Finding the biaxial strain in its plane that gives BiSbTe3 (single layer) the film height we want

We want the biaxial strain in its plane at which the film height of BiSbTe3 (single layer) reaches 7.31 Å, within 0.01 Å, and we find it with PBEsol calculations in GPAW 26.7.0. Here the calculations cover 0, +0.8, +1.6 and +2.4 % and no other settings.

We begin with 0 %, which gives 7.42 Å. Starting at an end of the range, we get a value that is too high. That leaves one direction to search in. +0.8 % comes next and gives 7.36 Å. Fitting a straight line to the last two results, we land at roughly +1.47 %. The closest setting is +1.6 %, and there we get 7.30 Å. We now hit 7.31 Å within the tolerance, which finishes the search after three runs.